### Target electronic permittivity of AlAgS2 (P6_3/mmc): scan in biaxial strain in the (0001) plane

Target: electronic permittivity of AlAgS2 (P6_3/mmc) equal to 7.180 (tolerance 0.020). Varied: biaxial strain in the (0001) plane. Method: PBEsol, the unnamed code. Runs exist for 0, +1, +2 and +3 % only. Other settings are not covered.

The first run, at +3 %, gives 6.940. After the first run, at a boundary setting, the value fell short of the target. The search continues on the one remaining side with +2 %, which yields 7.054. A linear estimate based on the last two runs gives +0.9 %. The closest available setting is +1 %. It yields 7.181. The result matches 7.180 within the tolerance. The search ends after three runs.